# Searching among crystals of space group R-3 for a crystal with a chosen volume per atom

Calculations at the r2SCAN level in VASP 6.6.1 are used here to find, one by one, which of 14 crystals of space group R-3 has a volume per atom of 11.6 Å³, within 0.7 Å³. The table gives the known mean atomic mass of every candidate.

```
candidate  mean atomic mass (u)
CaZnC2O6                  22.55
LaTaSn2O6                 65.33
Pd3PtAs8                  92.81
YScO3                     36.37
La3Pd2                   125.91
Li3SbS3                   34.11
LaScB2Se6                 67.93
BaZrB2O6                  34.62
Ba2TaBiO6                 76.06
CdCoC2O6                  29.14
LaScB2Te6                 97.11
HfWH2O6                   46.03
CdSnO3                    55.82
La2HfPbO6                 75.95
```

In earlier results for crystals of space group R-3, mean atomic mass and volume per atom mostly rise together: a higher mean atomic mass goes with a larger volume per atom. This guides the choice.

For the first candidate, La3Pd2, the volume per atom comes out at 28.2 Å³. Too high. Next is CdSnO3, whose mean atomic mass of 55.82 u is lower, with a result of 13.1 Å³. Joining the last two results by a straight line gives a mean atomic mass of about 48.86 u. HfWH2O6, with 46.03 u, is nearest among those left and yields 9.0 Å³. Closest so far is CdSnO3, at 13.1 Å³. Based on the results and the search rule, the wanted mean atomic mass lies between 46.03 u and 55.82 u, but none of the candidates still untried falls there. The search is therefore closed without a match.